The aim is to find the pressure at which TaSi2Ge2C (P3m1) has a mean nearest-neighbour distance of 2.211 Å, within 0.003 Å. The mean nearest-neighbour distance is calculated with SevenNet-0 in SevenNet. The settings at which a run can be performed are 0, 3, 6 and 12 GPa, and no intermediate values are available.

Run 1 is made at 0 GPa. Result: 2.224 Å.

The current value is too high. Since pressure usually brings the atoms closer together, the next run moves to 3 GPa, which gives 2.210 Å. This meets the target of 2.211 Å within the tolerance, and the search is complete after two runs.